### Finding the share of Si replaced by C that gives Si (P6_3/mmc) a chosen lattice parameter c

We look for the share of Si replaced by C that brings the lattice parameter c of Si (P6_3/mmc) to 5.072 Å within 0.100 Å, calculating with Tersoff in LAMMPS. Within this protocol, a run can be made at each of 0, 25, 50, 75 and 100 %, and at no setting outside this list.

The first run, at 0 %, gives 6.269 Å.

The value obtained at the extreme setting used first is too high. This leaves only the settings on one side to be examined, beginning with 50 %, for which the calculation gives 5.034 Å.

At 50 %, with 5.034 Å, the target is met, after two runs in total.

For reference, interpolating between the runs gives about 48.5 % as the setting for exactly 5.072 Å.